Band gap of KF (rock salt) as a function of biaxial strain in the (001) plane

The question is which biaxial strain in the (001) plane brings the band gap of KF (rock salt) to 6.175 eV, with a tolerance of 0.010 eV. It is answered with WC calculations in FLEUR MaX-R8.1. All structures had previously been relaxed with PBEsol. No runs can be made at settings other than -1, 0, +1 and +2 %.

The first run, at -1 %, gives 6.330 eV. The first run used the setting at one end of the range. Its value was too high. Only settings on one side are left, so 0 % is next. It gives 6.261 eV. From a straight line through the two latest points, the target lies at about +1.2 %. At +1 %, the nearest setting, the result is 6.171 eV. The result lies close enough to the target of 6.175 eV, so no further run is needed.